My goal was a minimum direct gap of 2.27 eV for AlBN2 (P-6m2), within 0.01 eV, by adjusting the pressure. I did the calculations in GPAW 26.7.0 at the PBE+D3 level. Any run I do has to be at one of 0, 0.5, 1, 1.5 and 2 GPa, as no other settings are possible.

My first run, at 0 GPa, gave 2.37 eV.

The value from my first run was too high, and that run had used the last setting available in that direction. That left one side only, so I tried 0.5 GPa and got 2.31 eV.

A linear estimate from the two latest runs gives about 0.83 GPa. The nearest available setting is 1 GPa, and there the result was 2.27 eV.

This meets the target of 2.27 eV within the tolerance, and I ended the search after three runs.